Searching crystals of three elements for the desired longitudinal speed of sound

Which of 13 crystals of three elements has a longitudinal speed of sound of 4.894 km/s, within 0.200 km/s? The candidates were calculated one at a time with MACE-MPA-0 in MACE to answer this. For each candidate, the volume per atom is already known from previous calculations and is shown below.

```
candidate              volume per atom (Å³)
ThCr2Ge2 (I4/mmm)                      18.3
Ni2SiGe (Pmm2)                         12.4
TaNb4N5 (Amm2)                         10.9
Si2Ge2Sn (Cm)                          24.0
ZrGe3O8 (Cmmm)                         10.6
Li6CS (P-6m2)                          12.1
Zr2GeO6 (C2)                           21.5
TaW2N3 (P-62c)                         10.1
TaNbCo4 (R-3m)                         12.8
In2AgAu2 (P-3m1)                       22.1
Cd2SnO4 (Pbam)                         13.2
PtMoSi (half-Heusler)                  16.9
MnAl2Re3 (Amm2)                        13.8
```

For crystals of three elements, previous results indicate that the longitudinal speed of sound is mostly lower when the volume per atom is larger, and the search made use of this.

1. For MnAl2Re3, the first candidate, the calculated longitudinal speed of sound is 5.278 km/s.
2. Since the result lies above the target, the next candidate has a larger volume per atom. It is PtMoSi, at 16.9 Å³, and it gives 4.766 km/s.

The value is close enough to 4.894 km/s to identify this crystal as the one sought, after two runs.